Setting the lattice parameter a of BN (single layer) by share of B replaced by Al

Target: a lattice parameter a of 2.7799 Å for BN (single layer), tolerance 0.0400 Å. Variable: share of B replaced by Al. Calculations: PBEsol in Quantum ESPRESSO. The accessible settings are limited to 0, 25, 50 and 75 %.

The first run, at 75 %, gives 2.9682 Å. First run at an extreme setting: value too high. Remaining settings are all on one side. Next run: 50 %, result 2.8485 Å. A straight line through the last two runs reaches the target at about 36 %. The nearest available setting is 25 %, which gives 2.6715 Å. The results for the adjacent settings 25 % and 50 % enclose 2.7799 Å, yet each lies outside the tolerance. The closest result belongs to 50 % and amounts to 2.8485 Å. Joining the two results by a straight line gives an estimate of about 40 % for the target.